At which strain along [001] under uniaxial stress does the mean nearest-neighbour distance of Al2In3AsP2N2 (Pm) come to 2.1961 Å, within 0.0005 Å? This is determined from PBEsol calculations carried out in VASP. Runs can be performed at 0, +1, +2 and +3 % and at no other settings.

The search begins at 0 %, where the value is 2.1894 Å. The current value is too low. It is known that stretching a crystal usually moves its atoms apart. The search therefore moves to +2 %, which yields 2.1963 Å. This value meets the target of 2.1961 Å within the tolerance, and no further run is needed. If the runs are interpolated, exactly 2.1961 Å is reached at roughly +1.94 %.